The task is to find the biaxial strain in the (001) plane at which Au2PbP2 (Cmcm) has an in-plane stress of -3.024 GPa, within 0.300 GPa. Calculations with PET-OMAD-S in UPET provide the answer. For this task, you pick your runs from -1.5, -0.75, +0.75 and +1.5 % and from nothing else.

You start at +1.5 % and obtain 2.325 GPa. The current value is too high. From physics we know that more stretching needs more tensile stress, so -0.75 % is the sensible next choice. It yields -1.376 GPa.

A linear estimate from the last two runs points to about -1.75 %. You take the closest setting, -1.5 %, and get -2.823 GPa. With -2.823 GPa at -1.5 %, the target is met, and the search ends after three runs.